Among 9 crystals of three elements, one with a band gap of 1.579 eV is sought, within 0.050 eV. The candidates are calculated one by one with vdW-DF-cx in SIESTA 5.4.2. The structures used here come from an earlier relaxation with HSE06.

Below is the mean atomic mass of each candidate, known before the search.

| candidate | structure | mean atomic mass (u) |
|---|---|---|
| CdZnS2 | I-42d | 60.48 |
| ZnSiP2 | I-42d | 38.85 |
| Ta3NbO10 | Cm | 56.84 |
| SnPbO3 | I4/mcm | 74.78 |
| ScBN2 | P3m1 | 20.95 |
| CaPb2O5 | C2/c | 66.81 |
| CaSi2O5 | C2/c | 22.03 |
| Cd2SeS | I-42d | 83.96 |
| Mg2Cd3Te5 | I-4m2 | 102.38 |

For crystals of three elements, earlier data link mean atomic mass and band gap in opposite directions. A higher mean atomic mass mostly comes with a smaller band gap. The search follows this link. The first candidate is Ta3NbO10. Its band gap comes out as 1.858 eV. The result is above the target. The next candidate should have a higher mean atomic mass. That is CdZnS2, at 60.48 u, which gives 1.573 eV. The search is complete after two runs. This crystal meets the target.